# Which of the films that contain tin came closest to the wanted surface energy

In this example we had 14 films that contain tin and wanted to find one with a surface energy of 1.062 J/m², within 0.040 J/m². We calculated the surface energy with MACE-MPA-0 in MACE 0.3.16, one candidate at a time.

The following table shows the mean nearest-neighbour distance for each candidate, taken from earlier calculations.

```
candidate          crystal structure    film  mean nearest-neighbour distance (Å)
Ca2SnO4(010)                    Pbam  14.5 Å                                2.163
LiInSn(110)             half-Heusler   4.7 Å                                2.963
BaSn(001)                       Cmcm   4.7 Å                                3.223
MgSnO3(0001)                     R-3  19.0 Å                                2.036
MgSnAs2(11-20)                   R3m   6.4 Å                                2.610
GeSn3(001)                      C2/c   6.0 Å                                2.882
Sr2TiSnO6(100)                  I4/m   5.6 Å                                2.023
SnPbTeS(11-20)                   R3m   6.6 Å                                2.775
Si2GeSnC2(100)                 I-4m2   6.9 Å                                2.007
NiCu2Sn(100)                  Pmn2_1   8.5 Å                                2.595
Zr2NiPtSn2(11-20)                R3m   6.7 Å                                2.637
InPdSn(11-20)                   P3m1   8.6 Å                                2.679
Li2SnN2(11-20)                 P-3m1   6.5 Å                                2.077
Cd2Sn3O8(110)                   C2/m  10.9 Å                                2.083
```

We used a trend seen in earlier results for films that contain tin: those with a larger mean nearest-neighbour distance mostly had a lower surface energy. This guided which candidate we picked.

The search started with MgSnAs2(11-20). The calculation gave 0.474 J/m².

Too low. We moved to a crystal with a smaller mean nearest-neighbour distance and chose Si2GeSnC2(100), at 2.007 Å. Its result was 1.062 J/m².

This was the crystal we had been looking for, so the search stopped here.